The aim is to find the share of Ge replaced by Si at which the lattice parameter b of Ge2Sn3 (Cm) reaches 4.435 Å, within 0.004 Å. Calculations with PET-OMat-S in UPET 0.3.1 are used to answer this. Calculations are available only at 0, 25, 50, 87.5 and 100 %, so the question can be answered only for these settings.

Starting at 87.5 %, the calculation returns 4.380 Å. A second run at 50 % serves to find the direction, as the first value is too low. This run yields 4.413 Å.

According to a linear estimate from the last two runs, the target lies at about 25 %. A run at the nearest available setting, 25 %, gives 4.435 Å. The result is close enough to the target value of 4.435 Å, so the search ends after three runs.

A complete record of the runs, in the order they were made, is given below.

```
share replaced (%)  b (Å)
87.5                4.380
50                  4.413
25                  4.435
```